Which pressure gives BiSbO4 (Cmmm) a lattice parameter a of 7.073 Å? The tolerance is 0.008 Å. Runs with PBE in Quantum ESPRESSO settle this. The permitted settings are 0, 4, 8 and 12 GPa. Runs at other settings are not possible.

At 0 GPa the result is 7.190 Å. The result up to now is too high. The relevant fact is that pressure usually shortens the lattice parameters. This points toward 4 GPa. At 4 GPa the value is 7.137 Å.

Drawing a straight line through the last two results gives about 8.8 GPa. The closest setting available is 8 GPa. It yields 7.090 Å. The value moved toward the target without reaching it. The next setting is 12 GPa. It yields 7.048 Å. The settings 8 GPa and 12 GPa are neighbours among those available. The target of 7.073 Å lies between their results. Neither result is within the tolerance. The closer of the two is 8 GPa, with 7.090 Å. A straight line between the two results reaches the target at about 9.6 GPa.